### In-plane stress of Si2GeSnO8 (P2/m) and the biaxial strain in the (001) plane required for a given value

Which biaxial strain in the (001) plane gives Si2GeSnO8 (P2/m) an in-plane stress of 8.98 GPa, to a tolerance of 0.90 GPa? Runs with PBE in GPAW settle the question. Calculations are available at the following settings only: -2.4, -1.2, +1.2 and +2.4 %.

Starting at -2.4 %, one obtains -9.54 GPa. Given that more stretching needs more tensile stress, a value that is too low points towards +1.2 %. The run at that setting gives 4.62 GPa. A straight line through the last two runs reaches the target at about +2.3 %. The nearest available setting, +2.4 %, gives 9.08 GPa. The result meets the target within the tolerance, and the search stops here, after three runs.